## Finding a crystal with a set change in volume per atom among point defects in crystals that contain sulfur

The question is which of 14 point defects in crystals that contain sulfur has a change in volume per atom of -1.3 %, within 0.2 %. The change in volume per atom is calculated with r2SCAN+D3(BJ) in VASP 6.6.1, one candidate at a time.

Earlier calculations give the distance to the site's neighbours for every candidate. The table lists them.

| candidate | crystal structure | defect | mean distance to neighbours (Å) |
|---|---|---|---|
| WMo3Se3S5 | Pm | As-doped, cell of 24 atoms | 2.530 |
| TaMoSeS3 | P3m1 | In-doped, cell of 24 atoms | 2.576 |
| W2Mo2Se3S5 | P3m1 | As-doped, cell of 36 atoms | 2.519 |
| SiS2 | CdI2 type | Fe-doped, cell of 27 atoms | 2.293 |
| TiMoS4 | P-6m2 | 25% Cl | 2.559 |
| NbMoSe2S2 | P-6m2 | Cl-doped, cell of 24 atoms | 2.574 |
| TiSn2S6 | P-3m1 | Zr-doped, cell of 36 atoms | 2.564 |
| Sb2S3 | C2/m | Ge-doped, cell of 30 atoms | 2.371 |
| TaMoS4 | Pmmn | As-doped, cell of 24 atoms | 2.579 |
| Mo4TeSe5S2 | P3m1 | P-doped, cell of 36 atoms | 2.418 |
| HfSeS | P2_1/m | Te-doped, cell of 24 atoms | 2.860 |
| HfWS4 | P-6m2 | 25% P | 2.705 |
| ZrMoS4 | R3m | Hf-doped, cell of 24 atoms | 2.506 |
| Sb4Se3S3 | Pm | 16.7% As | 2.695 |

Among point defects in crystals that contain sulfur, a larger distance to the site's neighbours mostly goes with a larger change in volume per atom. Earlier results show this. The search uses it as a guide.

Zr-doped TiSn2S6 is calculated first. It gives 0.1 %.

The value lies above the target. So the next candidate should have a smaller distance to the site's neighbours. P-doped Mo4TeSe5S2 is chosen, at 2.418 Å. Its result is -0.5 %.

Since the value is too high, Ge-doped Sb2S3 follows. Its distance to the site's neighbours of 2.371 Å is smaller. The calculation gives -2.7 %.

Outcome: no crystal found. Range expected for the distance to the site's neighbours: 2.371 Å to 2.418 Å. This range follows from the results so far and the search rule. No untried candidate lies within it. Closest result: -0.5 %, obtained for P-doped Mo4TeSe5S2. Runs made in total: three runs.